Finding the strain along [0001] under uniaxial stress that gives TiZnO3 (R-3) a wanted volume per atom

For TiZnO3 (R-3) I look for the strain along [0001] under uniaxial stress that brings the volume per atom to 10.011 Å³ within 0.006 Å³. The runs are LDA calculations done in VASP. For this question I am restricted to runs at 0, +0.75, +1.5 and +2.25 %.

The run at 0 % comes first and gives 9.968 Å³.

Because stretching a crystal usually gives it more volume, a value that is too low tells me which side to search. I choose +0.75 % and obtain 10.008 Å³. With this value inside the tolerance, the search is complete after two runs.